What pressure brings the lattice parameter c of WSi2 (I4/mmm) to a target value

At what pressure does WSi2 (I4/mmm) get a lattice parameter c of 7.774 Å, within 0.009 Å? Calculations with optB88-vdW in SIESTA answer that. As for the grid, it covers 0, 5, 10, 15 and 20 GPa and nothing in between, since no other settings could be run.

First try: 0 GPa, which gives 7.916 Å. Here the physics helps: pressure usually shortens the lattice parameters. With the current value too high, the search moves to 5 GPa, giving 7.863 Å.

Drawing a straight line through the last two points puts the target near 13.4 GPa. At 15 GPa, the closest setting available, the result is 7.768 Å. With that, the target is met within tolerance and no further runs are needed.